To find the crystal among 10 crystals of the NiAs type whose maximum zone-centre phonon frequency without LO shift is 246.8 cm⁻¹, within 6.0 cm⁻¹, the candidates were calculated one by one with the unnamed plane-wave code at the PBEsol level.

The volume per atom of each candidate is already known from earlier calculations and is listed in the table below.

```
candidate,volume per atom (Å³)
CoSe,13.917
CrTe,20.873
TiSn,21.444
AuSn,22.554
TiSi,14.588
CoTe,16.715
FeS,11.689
NiS,12.738
TiGe,17.367
PtGe,16.938
```

Among crystals of the NiAs type, previous results suggest that when the volume per atom is larger, the maximum zone-centre phonon frequency without LO shift is mostly lower, so this relation was used to select candidates.

Starting with FeS, the maximum zone-centre phonon frequency without LO shift comes out as 358.9 cm⁻¹. Since the result is too high, I chose a crystal with a larger volume per atom next, namely PtGe (16.938 Å³), and it gives 207.7 cm⁻¹. The last two results give a straight line that reaches the target at a volume per atom of roughly 15.581 Å³, and TiSi, whose volume per atom of 14.588 Å³ is nearest among those left, gives 435.5 cm⁻¹. According to a straight line through the last two results, a volume per atom of about 16.535 Å³ should meet the target. The closest of the remaining crystals is CoTe, with 16.715 Å³, which gives 243.6 cm⁻¹. Since this result lies within the tolerance, this crystal is the one being looked for, and the search was complete after four runs.